Log: screening films that contain oxygen by ionisation energy

Using HSEsol in VASP, I compute the ionisation energy of one candidate after another among 12 films that contain oxygen until one is at 7.28 eV to within 0.20 eV. I used structures relaxed beforehand with PBE.

Here is the band gap of each candidate, as known from earlier work:

| candidate | crystal structure | film | band gap (eV) |
|---|---|---|---|
| CuBiSeO(100) | P4/nmm | 4.0 Å | 1.156 |
| MgO(001) | Pm-3n | 6.6 Å | 1.615 |
| CeO2(111) | fluorite | 6.3 Å | 3.373 |
| ZrGeO4(100) | I-4m2 | 7.7 Å | 4.280 |
| NaAgO(110) | half-Heusler | 6.0 Å | 1.381 |
| MgZnSn2O6(0001) | – | 10 Å, Zn at the surface | 4.074 |
| CaMgSn2O6(0001) | – | 10 Å, Ca at the surface | 3.824 |
| MgSnO3(0001) | – | 10 Å, Mg at the surface | 4.487 |
| TiO2(010) | Pbca | 9.3 Å | 4.061 |
| LaYCu2O4(11-20) | – | 8 Å, Y at the surface | 3.782 |
| MgHf2O5(010) | Cmcm | 10.3 Å | 5.051 |
| CaHfTeO2(100) | I4mm | 3.8 Å | 2.420 |

I go by a trend among films that contain oxygen: a larger band gap usually comes with a higher ionisation energy.

First run: MgHf2O5(010), with an ionisation energy of 8.36 eV. That is too high, so next is a crystal with a smaller band gap: ZrGeO4(100), at 4.280 eV. It gives 7.90 eV. A straight line through the last two results puts the target at a band gap of about 3.241 eV. Among those left, CeO2(111) comes nearest (3.373 eV), and it gives 7.21 eV. This is within tolerance, so the search ends here after three runs.